This search looks for the strain along [001] under uniaxial stress that brings the mean nearest-neighbour distance of BaSrZr2O6 (Amm2) to 2.228 Å, with a tolerance of 0.002 Å, using PBEsol calculations run in the unnamed code. We were able to run the calculations at -2.4, -1.2, 0, +1.2 and +2.4 %, and at no other settings.

We begin at 0 %, which yields 2.200 Å. Because the value lies below the target and the direction is not yet known, we add a run at -2.4 %. It yields 2.229 Å. The result is close enough to the target of 2.228 Å, and the search stops after two runs.